Locating a crystal with a given effective hole mass among crystals that contain tungsten

Among 14 crystals that contain tungsten, which one has an effective hole mass of 0.67 mₑ, to within 0.01 mₑ? Each candidate is calculated in turn with LDA, using GPAW 26.7.0. Before these calculations, all structures were relaxed using PBE+D3(BJ). Earlier calculations give the minimum direct gap of each candidate, as listed in the table below.

| candidate | structure | minimum direct gap (eV) |
|---|---|---|
| W4Te3Se5 | P3m1 | 0.97 |
| W2Mo2SeS7 | P3m1 | 1.08 |
| WMoS4 | Pm | 1.56 |
| W2Se3S | Pmn2_1 | 1.10 |
| W2MoSe2S4 | Cm | 1.45 |
| WMo3S8 | Pmm2 | 1.37 |
| WMoO4 | P-6m2 | 1.25 |
| W4SeS7 | P3m1 | 1.38 |
| WSeS | R3m | 1.80 |
| W2TeS3 | P3m1 | 1.09 |
| W3MoSe4S4 | Pm | 1.15 |
| W4TeSe7 | Cm | 1.06 |
| WMoTe2Se2 | P3m1 | 1.18 |
| W4Se3S5 | P3m1 | 1.25 |

Previous work on crystals that contain tungsten shows that a larger minimum direct gap mostly comes with a smaller effective hole mass, which gives us a sensible order in which to try the candidates.

Our first candidate, WMo3S8, gives 0.69 mₑ.

The value lies above the target, and the next choice is therefore W4SeS7, with a larger minimum direct gap of 1.38 eV. Its result is 0.81 mₑ.

This result for W4SeS7 goes against the rule of thumb, moving away from the target. The minimum direct gap is evidently not the only factor, so the search goes on. To bring the value down, we pick a crystal with a larger minimum direct gap: WMoS4, at 1.56 eV. This gives 0.67 mₑ.

As this falls within the tolerance, the search ends with this crystal, after three runs in total.